Dependence of the birefringence of Al2O3 (R-3) on strain along [0001] under uniaxial stress

For Al2O3 (R-3), the aim is a birefringence of -0.0433 within 0.0007, reached by varying the strain along [0001] under uniaxial stress. The runs use r2SCAN in the unnamed code. The geometries used here come from an earlier relaxation with PBEsol. Runs can be carried out at -1, 0, +1 and +2 %, and at no other setting.

The first run, at +2 %, gives -0.0291. The value from the first run, made at the end of the available range, is too high. The search accordingly moves to the settings that remain on one side, beginning with +1 %, which gives -0.0349. A linear estimate from the last two results places the target near −0.4 %. The closest setting available, 0 %, yields -0.0378. A straight line through the last two runs reaches the target at about −1.9 %. The nearest available setting is −1 %, which gives -0.0436. This value lies within the tolerance of the target, so the search stops here.